Determination of the strain along [001] under uniaxial stress at which Ga4SbAs3 (Cm) attains a specified volume per atom

Calculations with LDA in SIESTA are used to establish the strain along [001] under uniaxial stress that gives Ga4SbAs3 (Cm) a volume per atom of 23.699 Å³, to within 0.030 Å³. The available settings are restricted to -1.5, 0, +1.5 and +3 %.

The first run, at 0 %, gives 23.863 Å³. So far the value is too high. It is known that stretching a crystal usually gives it more volume, and the search is therefore moved to -1.5 %, where 23.681 Å³ results. The result agrees with the target, 23.699 Å³, to within the tolerance. The search is therefore stopped.